Which of the crystals of two elements has the wanted volume per atom

Question: which of the 14 crystals of two elements reaches a volume per atom of 14.68 Å³, within 0.40 Å³? It is answered by calculating one candidate at a time with PBEsol in GPAW. The table gives the known mean atomic mass of the candidates:

```
candidate         mean atomic mass (u)
AgSn2 (I4/mmm)                  115.10
CuSn2 (Cmmm)                    100.32
MnCu3 (Cmmm)                     61.39
Ti3Ga (I4/mmm)                   53.33
HfSi (Cmmm)                     103.29
Li2Zn (P6/mmm)                   26.42
Ge5C7 (Pmm2)                     37.27
Ga4Ni (I4/mmm)                   67.52
ZrC (P6_3/mmc)                   51.62
NiPt2 (fluorite)                149.62
ZrAs (NiAs type)                 83.07
WMo (P4/mmm)                    139.90
Mn5C2 (C2/c)                     42.67
Ga3Ag2 (P-3m1)                   84.98
```

For crystals of two elements, earlier results suggest that a higher mean atomic mass mostly comes with a larger volume per atom. The candidates are picked with this in mind.

Candidate one, ZrAs, has a volume per atom of 20.24 Å³.

Since the value is too high, the search moves to a lower mean atomic mass. The choice is Li2Zn (26.42 u), which gives 14.87 Å³.

The search therefore ends here, after two runs, with the crystal that reaches 14.68 Å³.